Among 15 crystals of four elements, we look for an effective hole mass of 1.324 mₑ within 0.070 mₑ, computing each candidate with r2SCAN+rVV10 in the unnamed code.

For each candidate, the band gap is known from earlier calculations. The table lists these values.

| candidate | band gap (eV) |
|---|---|
| Si3Ge2SnC6 (P-62m) | 1.398 |
| MgCdPb2O4 (I4mm) | 0.635 |
| Ga4SbAsP2 (I-42m) | 1.001 |
| TiZn2PbO6 (R3) | 2.131 |
| NbPb2BiO6 (Amm2) | 1.855 |
| Hf2SiSnO8 (Cmm2) | 3.622 |
| Cu2GeTeS2 (Imm2) | 0.328 |
| ZrTiCo2As2 (P-4m2) | 1.246 |
| Si3GeSn4O16 (Immm) | 2.702 |
| Zn2Cd2SeS3 (P3m1) | 1.307 |
| GeBi3SbTe7 (P3m1) | 0.651 |
| NbSn2BiO6 (Amm2) | 2.633 |
| YAlBN3 (P3m1) | 1.922 |
| MgHfAl2O6 (P4/mmm) | 2.880 |
| Mg4ZnCd2O7 (Cm) | 1.865 |

The choice follows a trend seen in earlier results for crystals of four elements. Those with a larger band gap mostly also have a larger effective hole mass. We start with MgCdPb2O4. The calculation gives 1.097 mₑ. Too low. Next comes Ga4SbAsP2, with a larger band gap of 1.001 eV. We obtain 0.160 mₑ. Against the rule of thumb, Ga4SbAsP2 takes us further from the target, so the band gap alone does not decide. The search goes on. Since the result is too low, we go to a larger band gap: NbSn2BiO6, at 2.633 eV, gives 0.760 mₑ. Since the result is too low, we go to a larger band gap: MgHfAl2O6, at 2.880 eV, gives 1.761 mₑ. Drawing a straight line through the last two results, we expect the target at a band gap of about 2.772 eV. The nearest candidate left is Si3GeSn4O16 (2.702 eV), which yields 1.358 mₑ. With its value inside the tolerance around the target of 1.324 mₑ, this crystal completes the search after five runs.